We look for the strain along [110] under uniaxial stress at which LiLaBi2 (P4/nmm) has a transverse strain of −0.590 %, within 0.050 %, and run r2SCAN calculations in VASP to find it. We can run the calculations only at -1.5, -0.75, +0.75 and +1.5 %.

Our first run uses +0.75 % and returns −0.284 %. The current value is too high. Physics tells us that a crystal that is stretched in one direction usually shrinks across it. On that basis we pick +1.5 % next and get −0.598 %. That is within the tolerance, so no further runs are needed.